Searching crystals of three elements for a given maximum zone-centre phonon frequency without LO shift

Find which of 8 crystals of three elements has a maximum zone-centre phonon frequency without LO shift within 10.00 cm⁻¹ of 618.20 cm⁻¹. Each candidate is calculated in turn, using BLYP in SIESTA. Earlier calculations give the bulk modulus of each candidate, listed below.

```
candidate,bulk modulus (GPa)
MgZrN2 (P3m1),146.8
ZnCd3N (Pm-3m),66.0
CaZrP2 (R-3m),74.7
PbTiO3 (cubic perovskite),167.8
HfWO4 (P4/mmm),249.0
CaZrSb2 (R-3m),50.2
TiSiO4 (F-43m),105.7
ZrRuC (P-62m),219.4
```

Earlier results suggest that, for crystals of three elements, a higher bulk modulus usually comes with a higher maximum zone-centre phonon frequency without LO shift, so we choose accordingly. We begin with PbTiO3, which gives 453.30 cm⁻¹. The value is too low. Moving to a higher bulk modulus, ZrRuC (219.4 GPa) gives 366.27 cm⁻¹. ZrRuC does not follow the rule of thumb: its result lies further from the target. Other factors besides the bulk modulus matter, and we continue. Since the value falls short of the target, we choose a higher bulk modulus: HfWO4 (249.0 GPa), which gives 614.69 cm⁻¹. The target of 618.20 cm⁻¹ is met by HfWO4 (614.69 cm⁻¹), after three runs.